## Screening crystals that contain zirconium for a target density

Which of 11 crystals that contain zirconium has a density of 5.2 g/cm³, within 0.1 g/cm³? The density is calculated for one candidate at a time, with revPBE in GPAW. For each candidate, the known mean atomic mass is shown in the table.

```
candidate,structure,mean atomic mass (u)
Zr6AlSiC4,P-6m2,54.2
ZrNiSn,half-Heusler,89.5
ZrO2,rutile,41.1
ZrZn2Al,P4/mmm,62.2
ZrTaCN,P3m1,74.5
CaZrO3,cubic perovskite,35.9
ZrTi3N4,Pm-3m,36.4
ZrTe,NiAs type,109.4
SrZrO3,cubic perovskite,45.4
Zr3Ag,Cu3Au type,95.4
Zr3N4,Fd-3m,47.1
```

For crystals that contain zirconium, earlier results link the mean atomic mass and the density. A higher mean atomic mass mostly means a higher density. The choice of candidates follows this rule.

1. We start with Zr6AlSiC4, which gives 5.7 g/cm³.
2. The result is above the target. The next choice is Zr3N4, with a lower mean atomic mass of 47.1 u. It gives 5.7 g/cm³.
3. Too high. A crystal with a lower mean atomic mass is next. ZrO2 has 41.1 u and gives 5.2 g/cm³.

This crystal meets the target. The search took three runs.